Goal: find the biaxial strain in the (110) plane that gives CsAu (CsCl type) a minimum direct gap of 0.98 eV, to within 0.01 eV. Each run is a PBE+SOC calculation in VASP 6.6.1. All crystal structures had been relaxed with PBEsol before these calculations. The search is limited to 0, +0.8, +1.6 and +2.4 %. Runs at other settings are not possible.

A first calculation at 0 % returns 0.94 eV. The first run used an end setting and gave a value that was too low. Only settings on one side remain. The next is +0.8 %, which gives 0.98 eV. The value is close enough. The search ends after two runs.